Among 10 crystals of space group I4/mmm, I looked for one with an elastic constant C12 of 70.7 GPa, give or take 4.0 GPa. Each candidate was calculated separately with MACE-MPA-0 in MACE.

Earlier calculations give the following volume per atom for the candidates:

| candidate | volume per atom (Å³) |
|---|---|
| Ti4CdP4S | 19.3 |
| Y2NiO4 | 12.1 |
| Ta8Pd | 18.0 |
| In4Ag3 | 22.8 |
| Mg3H2Cl4 | 22.4 |
| Ni3Ru4 | 12.8 |
| Gd2AsO2 | 18.9 |
| Nb2Se5 | 40.6 |
| AlPd8 | 15.2 |
| Zr3HfN4 | 12.1 |

Among crystals of space group I4/mmm, the earlier data show volume per atom and elastic constant C12 mostly moving in opposite directions: a larger volume per atom usually means a lower elastic constant C12. The choice of candidates follows that. Ta8Pd comes first, at 187.6 GPa. Since the result is above the target, I picked a crystal with a larger volume per atom, Nb2Se5 with 40.6 Å³, and got 49.2 GPa. Since the result is below the target, I picked a crystal with a smaller volume per atom, In4Ag3 with 22.8 Å³, and got 39.4 GPa. In4Ag3 went in the opposite direction to what the volume per atom suggested, so the volume per atom is only a rough guide. Since the result is below the target, I picked a crystal with a smaller volume per atom, Ti4CdP4S with 19.3 Å³, and got 40.4 GPa. The value falls short, so the search moves to a smaller volume per atom. Gd2AsO2, with 18.9 Å³, comes out at 69.1 GPa. This one meets the target of 70.7 GPa, so the search ends here after five runs.